At which strain along a shortest lattice vector under uniaxial stress does the minimum direct gap of Mo2SeS3 (single layer) reach 2.205 eV, within 0.005 eV? I answer this question with HSE06@PBE calculations in GPAW. For the structures themselves I relied on a prior relaxation with PBEsol. I can only run the calculation at the following settings: -1.6, -0.8, 0, +0.8 and +1.6 %.

A run at 0 % comes first, and it yields 2.242 eV. The value so far is too high, but I do not yet know which way to go. A second run at +1.6 % gives 2.168 eV. A straight line through the last two runs reaches the target at about +0.80 %. The nearest setting available is +0.8 %, which gives 2.207 eV. This result lies within the tolerance of the target value, so no further run is needed.